# Finding the biaxial strain in the (001) plane that gives C (diamond) a wanted mean nearest-neighbour distance

Calculations with PBE+D3(BJ) in SIESTA 5.4.2 are used to determine the biaxial strain in the (001) plane at which the mean nearest-neighbour distance of C (diamond) comes to 1.5460 Å, within a tolerance of 0.0020 Å. Runs can be made at -2, -1, 0, +1 and +2 %, but not at values in between or beyond these.

We begin at -2 %, where the calculation yields 1.5268 Å.

The result up to this point is too low. It is known that stretching a crystal usually moves its atoms apart, so the setting has to be shifted accordingly, and with 0 % the calculation gives 1.5447 Å.

With this result inside the tolerance, the search stops, having taken two runs in total.